Reaching a chosen minimum direct gap in CdTe (zinc blende) by adjusting shear strain between [001] and [110]

We want to find the shear strain between [001] and [110] at which CdTe (zinc blende) attains a minimum direct gap of 1.464 eV, to within 0.006 eV. This is done with a series of calculations using HSE06 in VASP. In answering it, we can draw only on calculations at 0, +1.5, +3 and +4.5 %, the settings at which runs are possible.

We begin at +4.5 %, where the calculation yields 1.380 eV.

The first run already used a setting at one end of the available range, and its value came out too low. Only settings on one side of it are therefore left to try, so the search moves on to +1.5 %, which gives 1.465 eV. That is within the tolerance around the target of 1.464 eV, which brings the search to an end.